This search looks for the biaxial strain in the (0001) plane that gives AlH3 (R-3c) a Poisson's ratio of 0.0276, within 0.0020. All runs use PBEsol in Quantum ESPRESSO. The choice is limited to -0.75, 0, +0.75 and +1.5 %. Runs at other settings are not possible.

The search starts at 0 %, which gives 0.0556. The value lies above the target. A second run at +1.5 % should show the direction. It gives 0.0282. This is close enough. The search is complete after two runs.